### Finding the pressure that gives Fe (bcc) the wanted density

We're searching for the pressure that gives Fe (bcc) a density of 9.00 g/cm³, plus or minus 0.05 g/cm³, by running PBE in the unnamed plane-wave code at several settings. The set of possible runs is limited to -2, -1, 0, 0.9, 2.1, 4.5, 9, 15, 22.5 and 30 GPa.

Our first setting is 0 GPa, and it gives 8.17 g/cm³. The current value is too low. It is known that pressure raises the density. Following that, the next setting is 9 GPa, with a result of 8.52 g/cm³. Using a straight line through the two latest runs, we'd expect the target at about 21.34 GPa. We run the nearest setting, 22.5 GPa, and get 8.97 g/cm³. This result is within the tolerance, which ends the search.